Here the aim is to find, among 9 crystals that contain manganese, one with a Fermi velocity of 7.1 ×10⁵ m/s, within 0.1 ×10⁵ m/s. The calculations use r2SCAN in the unnamed code and cover one candidate at a time.

Earlier calculations give the volume per atom for every candidate. They are listed below.

```
candidate           volume per atom (Å³)
MnPd2Ge (Heusler)                  14.80
MnInNi2 (Heusler)                  13.69
MnInNiRh (Pmmm)                    14.64
MnAlCo2 (Heusler)                  11.34
MnAlNi2 (Heusler)                  11.98
MnFe3 (Cu3Au type)                 12.80
MnAl (CsCl type)                   13.85
MnGaNi2 (Heusler)                  12.00
MnAu (CsCl type)                   16.57
```

Among crystals that contain manganese, the volume per atom and the Fermi velocity mostly rise together. So a larger volume per atom points to a higher Fermi velocity. This guides the next choice.

1. The search starts with MnAlCo2. It gives 1.8 ×10⁵ m/s.
2. The result is too low. The next candidate is MnPd2Ge, with a larger volume per atom of 14.80 Å³. It gives 7.1 ×10⁵ m/s.

This crystal fits. Two runs were made in all.